**Selecting from crystals of two elements by density**

The question here is which of the 13 crystals of two elements comes to a density of 6.0 g/cm³, to within 0.3 g/cm³. Calculations are done one candidate at a time, with r2SCAN+D3(BJ) in VASP.

The table below gives the known mean atomic mass for every candidate.

```
candidate    structure  mean atomic mass (u)
TlB        zinc blende                 107.6
CuO        zinc blende                  39.8
TiAs       zinc blende                  61.4
BaNa         CsCl type                  80.2
SnTe         rock salt                 123.2
ZrO             P4/mmm                  53.6
InPd         rock salt                 110.6
GaF        zinc blende                  44.4
MgO            WC type                  20.2
SiO2            P6_422                  20.0
NdN          rock salt                  79.1
SiC           wurtzite                  20.0
NiO          rock salt                  37.3
```

Earlier results for crystals of two elements show that those with a higher mean atomic mass mostly have a higher density, and this guided the choice of candidates.

First candidate: TlB, 9.0 g/cm³.

To bring the value down, a candidate with a lower mean atomic mass is needed. ZrO, whose mean atomic mass is 53.6 u, gives 6.0 g/cm³.

The search ends with this crystal, whose result is within the tolerance.